Here the question is which of 12 films with (010) faces reaches an electron affinity of 4.6 eV within 0.1 eV, answered by calculating one candidate at a time with PBEsol in GPAW. From earlier calculations, the band gap is already known for every candidate. These values are collected below.

| candidate | crystal structure | film | band gap (eV) |
|---|---|---|---|
| ZrGeO4(010) | Cmmm | 13.4 Å | 1.2 |
| Bi3SbTe4Se2(010) | Cm | 4.3 Å | 1.3 |
| LiGaS2(010) | Pna2_1 | 11.8 Å | 2.9 |
| ZrO2(010) | P2_1/c | 7.8 Å | 2.1 |
| Si3Ge4C(010) | Cm | 9.4 Å | 0.2 |
| Cd3TeSeS(010) | Cm | 4.3 Å | 2.0 |
| Cd4Se3S(010) | Cm | 8.5 Å | 1.6 |
| Si2CN4(010) | P2_1/m | 6.9 Å | 0.9 |
| SnPb2TeSe2(010) | Immm | 13.1 Å | 0.3 |
| ZnBe2CdTe3Se(010) | Cm | 6.2 Å | 1.5 |
| Ge2TeS(010) | Cm | 11.9 Å | 0.7 |
| AlIn2N3(010) | Imm2 | 20.3 Å | 0.6 |

Since, for films with (010) faces, a larger band gap has mostly been found together with a smaller electron affinity, this trend served as a guide for the choice.

The search opens with Si2CN4(010), whose electron affinity comes out at 4.3 eV. Since the value falls short, a candidate with a smaller band gap comes next. That is Ge2TeS(010) (0.7 eV), which gives 4.1 eV. Against the expectation from the band gap, Ge2TeS(010) moves the result away from the target, showing that other factors matter as well. Since the value is below the target, the next choice is SnPb2TeSe2(010), whose band gap is smaller at 0.3 eV. The result is 3.8 eV. Contrary to the rule of thumb, the value for SnPb2TeSe2(010) lies further from the target, which indicates that the band gap alone does not decide the outcome. Since the value is below the target, the next choice is Si3Ge4C(010), whose band gap is smaller at 0.2 eV. The result is 4.6 eV. Because this result lies within the tolerance, this crystal is the one sought, identified after four runs.